# Target mean nearest-neighbour distance of Ge3Sn (P6_3mc) and the corresponding strain along [0001] under uniaxial stress

The task is to find the strain along [0001] under uniaxial stress at which the mean nearest-neighbour distance of Ge3Sn (P6_3mc) reaches 2.454 Å, to within 0.002 Å. Calculations with LDA in CP2K 2026.2 are used to answer it. Only the settings -3, -1.5, 0, +1.5 and +3 % are available for calculation.

The first run, at +1.5 %, gives 2.477 Å.

The result stands too high, and stretching a crystal usually moves its atoms apart. On that basis -1.5 % is chosen next and gives 2.454 Å.

The value falls within tolerance, which concludes the search after two runs.